Picking a crystal from crystals of space group R3 by its band gap

Which of 8 crystals of space group R3 had a band gap of 4.904 eV, within 0.100 eV? To find out, we calculated the band gap of one candidate at a time, using PBE0@PBE in GPAW 26.7.0. Before these calculations, the crystal structures had been relaxed with r2SCAN.

For every candidate, the mean atomic mass was known in advance. It is given in the table below.

\begin{tabular}{lr}
\hline
candidate & mean atomic mass (u) \\
\hline
Na2BiSbO6 & 47.3 \\
AlGa3S6 & 42.9 \\
K6NbSbSe8 & 67.6 \\
NaNb2AgO6 & 41.3 \\
Al2GaInO6 & 33.5 \\
Al2Se3 & 58.2 \\
CsHgAs3O6 & 59.5 \\
Mg2HfGeO6 & 39.6 \\
\hline
\end{tabular}

Among crystals of space group R3, a higher mean atomic mass had mostly gone together with a smaller band gap in earlier results. This pattern helped us decide which candidate to try.

We started with AlGa3S6. Its band gap was 2.678 eV.

Since the value was too low, the next candidate needed a lower mean atomic mass. We took Al2GaInO6 (33.5 u), which gave 5.707 eV.

The last two results defined a straight line, which met the target at a mean atomic mass of about 36.0 u. We chose Mg2HfGeO6 (39.6 u) as the closest match and obtained 6.603 eV.

With Mg2HfGeO6 the value went the wrong way, even though the rule of thumb said otherwise. The mean atomic mass was clearly not the only factor. We kept searching. We were above the target. Following the rule of thumb, we tried NaNb2AgO6, whose mean atomic mass of 41.3 u is higher. The result was 4.846 eV.

That was close enough, and we had found the crystal we were after.